At which isotropic strain does the shortest interatomic distance of Ca (fcc) reach 3.947 Å, within 0.007 Å? I answer this question with PBE calculations in the unnamed plane-wave code. The settings at which I am able to carry out runs are -0.5, 0, +1 and +3 %.

The first run, at 0 %, gives 3.908 Å. My result is too low at this point. Since stretching the lattice lengthens the bonds, the next setting should be +3 %. It gives 4.025 Å. A straight line through the last two runs reaches the target at about +1.00 %. The nearest setting available is +1 %, which gives 3.947 Å. With this I have reached 3.947 Å within the tolerance, after three runs in all.